Runs with PET-OMAD-S in UPET are to find the biaxial strain in the (001) plane at which the in-plane stress of TaW6Mo (P2/m) is 4.38 GPa, within 0.80 GPa. Only -2, -1, +1 and +2 % are available as settings.

At −2 % the result is −8.91 GPa. Because more stretching needs more tensile stress and the current value is too low, −1 % is tried next. It gives −4.35 GPa. The last two points, joined by a straight line, give about +0.9 %. Closest available is +1 %, giving 4.09 GPa. The target of 4.38 GPa is met within tolerance, so the search stops here.